The task: among 12 crystals of space group Cmmm that contain platinum, find one with a density of states near the Fermi level of 0.85 states/eV per atom, within 0.06 states/eV per atom. Each candidate is calculated in turn with PBEsol in the unnamed plane-wave code. Each candidate comes with a known mean atomic mass:

| candidate | mean atomic mass (u) |
|---|---|
| Al4Ni3Pt | 59.89 |
| Al3Pt5 | 132.04 |
| Fe7Pt | 73.25 |
| CuPt3 | 162.20 |
| PdPt3 | 172.91 |
| Pd2Pt3Si3Ge2 | 102.76 |
| Pt7Ir | 194.72 |
| Pt3Rh | 172.04 |
| Fe4Co3Pt | 74.41 |
| Fe2NiPt | 91.37 |
| Al3PtRu2 | 79.69 |
| Al5Co2Pt3 | 83.80 |

The choice is guided by earlier results. In crystals of space group Cmmm that contain platinum, a higher mean atomic mass mostly comes with a higher density of states near the Fermi level.

For Pt3Rh, the first candidate, the calculation gives 1.81 states/eV per atom. That is too high. So a crystal with a lower mean atomic mass comes next: Fe2NiPt, whose mean atomic mass is 91.37 u. It gives 0.63 states/eV per atom. A straight line through the last two results puts the target at a mean atomic mass of about 106.41 u. Of those left, Pd2Pt3Si3Ge2 comes nearest, at 102.76 u. It gives 0.36 states/eV per atom. The result for Pd2Pt3Si3Ge2 moved away from the target. The rule of thumb failed here. Mean atomic mass is not all that counts. The search goes on. With the value below the target, we turned to Al3Pt5, whose mean atomic mass is higher at 132.04 u, giving 0.30 states/eV per atom. For Al3Pt5, the value went the wrong way. So mean atomic mass alone does not decide the result. We continue. With the result below the target, we chose CuPt3, which had a higher mean atomic mass at 162.20 u, and got 0.83 states/eV per atom. That is close enough to 0.85 states/eV per atom. The search ends after five runs.